Task: find the biaxial strain in the (010) plane at which HfTiO4 (Pc) has a volume per atom of 10.805 Å³ ± 0.008 Å³, using PET-OMat-S in UPET. No setting other than -1.5, -1, -0.5 and 0 % can be run.

The first run, at 0 %, gives 10.961 Å³. So far the result is too high, and stretching a crystal usually gives it more volume. The search therefore moves to -0.5 % and obtains 10.908 Å³. A straight line through the last two runs reaches the target near -1.47 %. The nearest available setting is -1.5 %, which gives 10.805 Å³. That meets the target 10.805 Å³ within the tolerance. Search complete after three runs.